**Band gap as a selection criterion for crystals that contain selenium**

Among 9 crystals that contain selenium, the one with a band gap of 3.454 eV, within 0.090 eV, is sought. The band gap is calculated with HSE06 in VASP for one candidate at a time. These calculations were performed on structures that had already been relaxed at the r2SCAN level.

The mean atomic mass of each candidate is already known and is listed in the following table.

```
candidate    structure  mean atomic mass (u)
Mg2CdHgSeS3       Amm2                    67
Cu3AsSe4          Pmm2                    73
CaSe          P6_3/mmc                    60
Hg5TeSe4         I-4m2                   145
Hg2SeS            R-3m                   128
AlCuSe2          I-42d                    62
ScZn2Se3F        P-6m2                    62
SnPb5Se6          P2/m                   136
Bi2Se3            R-3m                   131
```

The choice of candidates is guided by earlier results for crystals that contain selenium, in which a higher mean atomic mass mostly goes with a smaller band gap. As the first candidate, SnPb5Se6 is calculated, and its band gap comes out as 0.461 eV. A lower mean atomic mass is sought in the next candidate because the last result lies below the target. This leads to CaSe, with 60 u, which gives 3.431 eV. With this result inside the tolerance, the crystal is identified as the one sought, after two runs.